Which share of S replaced by Te gives MgCdS2 (P3m1) a density of 4.600 g/cm³, within 0.040 g/cm³? To find out, we calculate the density with PBE in VASP 6.6.1 at several settings. Only the settings 0, 16.7, 50, 83.3 and 100 % are open to calculation, and no values in between can be tried.

We begin at 0 % and obtain 3.396 g/cm³. An extreme setting was used first, and it produced a value below what we want. The search can only go one way from there. The next run, with 50 %, gives 4.168 g/cm³. Drawing a straight line through the last two results, we expect the target at roughly 78 %. We run at 83.3 %, the closest available setting, and obtain 4.502 g/cm³. A straight line through the last two runs reaches the target at about 93 %. The nearest setting available is 100 %, which gives 4.601 g/cm³. This meets the tolerance, and no further runs are needed.